### MgZnS2 (P-4m2): reaching a target band gap by varying the biaxial strain in the (001) plane

For MgZnS2 (P-4m2), the biaxial strain in the (001) plane is changed until the band gap comes to 4.538 eV, within 0.010 eV. Method: G0W0@HSE06. Program: VASP. The calculations use structures relaxed beforehand with PBEsol. Runs are available only at -0.75, 0, +0.75 and +1.5 %.

Starting at 0 % gives 4.637 eV.

This is above the target. To find the direction, a second run is made at −0.75 %. It gives 4.644 eV.

The value moved the wrong way. Going to the other side, at +0.75 %, gives 4.574 eV.

The last two runs, joined by a straight line, point to about +1.52 %. The closest available setting is +1.5 %, which gives 4.512 eV.

Neither +0.75 % nor +1.5 % gives a result within the tolerance, though 4.538 eV lies between the two. The best available is +1.5 %, which gives 4.512 eV. Interpolating linearly gives about +1.19 % for the target.